The task is to find the number of layers that gives SnSe2 (P6_3mc) a minimum direct gap of 0.93 eV, to within 0.02 eV. The minimum direct gap is calculated with r2SCAN+D3(BJ) in VASP. The crystal structures had been relaxed beforehand with a different method, PBE+D3(BJ). Only the settings 1, 2, 3 and 5 layers can be computed.

The search starts at 2 layers, where the value is 1.19 eV. The result lies above the target. A single run cannot reveal the trend, so the next run is at 1 layer. The value there is 1.41 eV. The direction was wrong, so the search reverses. The run at 3 layers gives 1.06 eV. A further step in the same direction is needed. The run at 5 layers gives 0.93 eV. This lies within the tolerance. The search ends here.